Screening crystals with the half-Heusler structure by maximum zone-centre phonon frequency without LO shift

This entry follows a search among 12 crystals with the half-Heusler structure for a maximum zone-centre phonon frequency without LO shift of 151 cm⁻¹, to within 4 cm⁻¹. Each candidate was calculated in turn with PBE in SIESTA 5.4.2. Below, each candidate is listed with its volume per atom as found in earlier calculations.

| candidate | volume per atom (Å³) |
|---|---|
| ZnAlPd | 17.5 |
| AlCuRu | 16.3 |
| InAuPd | 21.6 |
| NiSiGe | 14.8 |
| TiPtGe | 18.0 |
| ZrPtGe | 20.0 |
| IrMoSi | 16.8 |
| HfPtGe | 19.7 |
| NiCuPt | 14.9 |
| NbCoPb | 18.7 |
| PtMoSi | 17.4 |
| HfAgSn | 25.2 |

Earlier data on crystals with the half-Heusler structure point the way here. Those with a larger volume per atom mostly show a lower maximum zone-centre phonon frequency without LO shift.

Starting with AlCuRu, the calculated maximum zone-centre phonon frequency without LO shift is 262 cm⁻¹. Above the target, so the search turns to a larger volume per atom. For HfAgSn, with a volume per atom of 25.2 Å³, the result is 151 cm⁻¹. This crystal is the one we were looking for, so the search stops here.